We searched for the pressure that brings the density of Ca2ZrHfS6 (R3) to 3.77 g/cm³ within 0.02 g/cm³, using PBE in GPAW. Runs are available only at 0, 2, 4 and 8 GPa.

The first run, at 8 GPa, gives 4.15 g/cm³. 2 GPa is run next, because the value is too high and pressure raises the density. It gives 3.87 g/cm³.

A straight line through the last two runs reaches the target near -0.1 GPa. The nearest available setting, 0 GPa, gives 3.77 g/cm³. The target, 3.77 g/cm³, is met within tolerance, and the search ends.

Every run, listed in the order it was made:

| pressure (GPa) | density (g/cm³) |
|---|---|
| 8 | 4.15 |
| 2 | 3.87 |
| 0 | 3.77 |